At which biaxial strain in the (001) plane does the mean nearest-neighbour distance of Ni4SiGe3 (Pm) reach 2.348 Å, within 0.001 Å? Calculations with MACE-MPA-0 in MACE can answer this. Runs were possible at a fixed set of settings only. These were 0, +1, +2 and +3 %.

The search begins at +1 %, with a result of 2.342 Å. The search tries +3 % next and gets 2.355 Å. The reason for this choice is simple. The value was too low, and stretching a crystal usually moves its atoms apart. Fitting a straight line to the last two runs gives about +1.9 %. So the next run is at +2 %. It gives 2.348 Å. This is close enough to the target of 2.348 Å. The search stops after three runs.